Sr3ZrTi2O9 (P-3m1): setting the uniaxial stress by strain along [0001] under uniaxial stress

For Sr3ZrTi2O9 (P-3m1), runs with LDA in VASP search for the strain along [0001] under uniaxial stress that brings the uniaxial stress to 3.86 GPa, within 0.70 GPa. At settings other than -3, -1.5, +1.5 and +3 %, no runs can be done.

At +3 %, the first run gives 6.56 GPa.

The value so far is too high. Since more stretching needs more tensile stress, the next run moves to −1.5 %, which gives −3.69 GPa.

Drawing a straight line through the last two points puts the target near +1.8 %, so +1.5 % comes next and gives 3.45 GPa.

This falls within the tolerance, so the search for 3.86 GPa ends with three runs.